**Matching a target mean nearest-neighbour distance within a set of crystals that contain oxygen**

Which of 11 crystals that contain oxygen has a mean nearest-neighbour distance of 2.198 Å (tolerance 0.020 Å)? Candidates are evaluated sequentially with LAK in VASP 6.6.1. The following table lists the known mean atomic mass of each candidate.

\begin{tabular}{lr}
\hline
candidate & mean atomic mass (u) \\
\hline
HfTiSi2O8 (Immm) & 34.2 \\
TiSiO4 (F-43m) & 23.3 \\
GeSnO3 (Amm2) & 47.9 \\
LaTiNO2 (Pmma) & 46.6 \\
HfPbO3 (R3m) & 86.7 \\
LaYAl2O6 (P4/mmm) & 37.8 \\
Ga2CO (P3m1) & 41.9 \\
SiGeO4 (P-42\_1m) & 27.5 \\
HfSnO4 (P-4m2) & 60.2 \\
ZrHfO4 (Cmmm) & 55.6 \\
Bi4TeSO4 (Cmmm) & 106.0 \\
\hline
\end{tabular}

For crystals that contain oxygen, a larger mean nearest-neighbour distance is mostly found together with a higher mean atomic mass, according to earlier results. Candidates are chosen accordingly. The search starts with TiSiO4: 1.649 Å. The last value lies below the target. Moving to a higher mean atomic mass, HfPbO3 (86.7 u) is calculated, and 2.116 Å is obtained. A linear estimate in mean atomic mass gives about 97.8 u. The best match left is Bi4TeSO4 (106.0 u), with 2.558 Å. The search ends without a match. Based on the results so far and the rule guiding the search, the sought crystal should have a mean atomic mass between 86.7 u and 106.0 u, but none of the untried candidates falls in this range. The closest result is that of HfPbO3, with 2.116 Å.